For ScNi2 (cubic Laves), which pressure gives a lattice parameter a of 6.80 Å, to within 0.01 Å? Calculations with r2SCAN+rVV10, run in VASP, will tell us. The set of available settings is limited to 0, 2.5, 5 and 10 GPa.

Starting at 0 GPa, we obtain 6.83 Å.

Our value is too high. It is known that pressure usually shortens the lattice parameters, so the search continues with 5 GPa. This gives 6.77 Å.

A linear estimate from the last two runs puts the target at about 2.5 GPa. The nearest setting we can use is 2.5 GPa, giving 6.80 Å.

With 6.80 Å at 2.5 GPa, the target is met, after three runs in all.